I looked for the thickness of a film with (10-10) faces at which the ionisation energy of InSb (wurtzite) hits 4.84 eV (tolerance 0.02 eV), using PBE in VASP. Runs are only available at 4, 8.1, 12.1 and 16.1 Å.

I started at 12.1 Å and got 4.55 eV.

Too low. With one point the direction is unclear, so a second run at 4 Å gives 4.83 eV.

This is within the tolerance, and the search is done.